Using PBE in VASP, we calculate the lattice parameter c of Al6Cu2Rh (C2/m) at several values of the pressure until it reaches 6.3332 Å, within 0.0100 Å. Here the available settings are 0, 5, 10 and 15 GPa, and results exist for no others.

Starting at 0 GPa, the result is 6.5983 Å. We know that pressure usually shortens the lattice parameters. With the value so far too high, this tells us to continue with 5 GPa, and that run yields 6.4948 Å. On a straight line through the last two points, the target lies at about 12.8 GPa. The closest setting we can use is 15 GPa, and there the result is 6.3366 Å. This is within the tolerance, so the search ends here after three runs.